This section describes a search among 12 crystals of three elements for one whose density of states near the Fermi level equals 0.38 states/eV per atom, within 0.05 states/eV per atom. Each candidate is calculated individually with WC in PySCF 2.15.1. Prior to these calculations, all structures were relaxed with r2SCAN. The following table lists the candidates and their known mean atomic mass.

| candidate | structure | mean atomic mass (u) |
|---|---|---|
| CuRhMo2 | P4mm | 89.59 |
| GaInN2 | P-6m2 | 53.14 |
| La2Ag3Pt3 | Amm2 | 148.33 |
| CuIrMo2 | P4mm | 111.92 |
| ZnPbS2 | P4mm | 84.17 |
| CuPtMo2 | P4mm | 112.63 |
| CuRuMo2 | P4mm | 89.13 |
| ZnPbSe2 | P4mm | 107.63 |
| AlBSb2 | R3m | 70.33 |
| Ga2PN | P3m1 | 46.11 |
| Ga3AsN2 | P3m1 | 52.02 |
| PdIrGe | P4/nmm | 123.76 |

The selection of candidates is guided by earlier results for crystals of three elements, in which a higher mean atomic mass mostly goes with a higher density of states near the Fermi level.

Starting with CuIrMo2, the result obtained is 1.20 states/eV per atom. Being above the target, this result points to a crystal with a lower mean atomic mass. GaInN2, whose mean atomic mass is 53.14 u, gives 0.04 states/eV per atom. The straight line through the two latest results reaches the target at a mean atomic mass near 70.37 u. AlBSb2, whose mean atomic mass of 70.33 u is the closest among those left, gives 0.05 states/eV per atom. As the result is too low, a candidate with a higher mean atomic mass is taken next. For CuRhMo2 (89.59 u), the calculation gives 1.19 states/eV per atom. Fitting a straight line to the last two points gives a mean atomic mass of roughly 75.91 u for the target. Among the candidates left, ZnPbS2, with 84.17 u, is closest. Its result is 0.15 states/eV per atom. The value lies below the target. The search therefore moves to CuRuMo2, whose mean atomic mass of 89.13 u is higher, and obtains 1.00 states/eV per atom. No candidate remains to be evaluated within the expected interval. The results obtained and the selection rule place the mean atomic mass of the wanted crystal between 84.17 u and 89.13 u, and no untried candidate lies there. The nearest value found was 0.15 states/eV per atom, for ZnPbS2.